**Target mean nearest-neighbour distance of BaSrCa2Ti4O12 (I4/mmm): scan over biaxial strain in the (001) plane**

This search looked for the biaxial strain in the (001) plane at which BaSrCa2Ti4O12 (I4/mmm) had a mean nearest-neighbour distance of 2.111 Å, within 0.001 Å. All runs used r2SCAN in the unnamed plane-wave code. Runs could be carried out only at 0, +1, +2 and +3 %.

We started at 0 %, which gave 2.093 Å.

The value at that point was too low. Since stretching a crystal usually moves its atoms apart, the next run used +1 %, which gave 2.099 Å.

From the last two runs, a linear estimate placed the target near +3.0 %. We used the closest available setting, +3 %, and obtained 2.111 Å.

This was close enough to the target, and we stopped the search at that point.